# Finding the volume per atom at which ZrS (rock salt) reaches a target pressure

At which volume per atom does the pressure of ZrS (rock salt) reach 4 GPa, within 1 GPa? We answer this with r2SCAN+rVV10 calculations in VASP. You can only run the calculation at the following settings: 17.003, 17.364, 17.726, 18.088 and 18.811 Å³.

The calculation at 17.726 Å³ comes out at 7 GPa. At this point the result is too high, and a smaller volume means a higher pressure. The search therefore continues with 18.088 Å³, which yields 4 GPa. This is within the tolerance, so the search ends here.